The question was at which share of Mo replaced by Ta the lattice parameter c of WMo (Ama2) comes to 7.24 Å, within 0.01 Å. We answered it with PET-OMat-S calculations in UPET 0.3.1. Calculations are available only at 0, 25, 50, 75 and 100 %.

The initial run at 25 % resulted in 7.20 Å.

The result fell short of the target. A second run at 75 % was needed to see which way to move, and it gave 7.29 Å.

Drawing a straight line through the last two results gives about 47 % for the target. The closest setting available, 50 %, gave 7.24 Å.

This meets the tolerance. In total, the search required three runs.